To find the thickness of a film with (010) faces that brings the mean nearest-neighbour distance of Mg2SeS (Pmmn) to 2.5996 Å within 0.0010 Å, runs with PBEsol in VASP are made at several settings. Runs could be performed at 5.3, 10.6, 16 and 21.3 Å and at no other settings.

The first run, at 10.6 Å, gives 2.5947 Å.
A second run at 5.3 Å is needed, because the value is too low and one run does not reveal which way to move. It gives 2.5703 Å.
Turning in the other direction, a run at 16 Å gives 2.5997 Å.
The result falls within the tolerance, which concluded the search.